The task in this exercise is to find the number of layers that brings the band gap of W2SeS3 (Cm) to 1.164 eV, to within 0.090 eV, using PBE+D3(BJ) as implemented in VASP. Calculations are available only at the following settings: 1, 2, 3 and 5 layers.

We begin at 3 layers and obtain 0.725 eV. This is too low. With one point we cannot tell which way to go, so a second run is made at 2 layers. It gives 1.175 eV. Since this result is within the tolerance of the target, no further run is needed.